**Setting the effective hole mass of PtSnS4 (P2/m) by biaxial strain in the (001) plane**

The target is an effective hole mass of 0.499 mₑ for PtSnS4 (P2/m), within 0.007 mₑ. I varied the biaxial strain in the (001) plane and calculated each setting with PBE+D3(BJ) in VASP. The settings available to me are -2, -1, 0, +1 and +2 %, and nothing in between.

I started at +1 %. That gives 0.539 mₑ. This is too high. I needed a second point to see the direction. At -1 % I get 0.469 mₑ. Drawing a straight line through the last two points puts the target near -0.1 %. The nearest setting I can use is 0 %. It gives 0.504 mₑ. That is within the tolerance, so the search stops here.

I have put every run in the table below, in order.

| strain (%) | hole mass (mₑ) |
|---|---|
| 1 | 0.539 |
| -1 | 0.469 |
| 0 | 0.504 |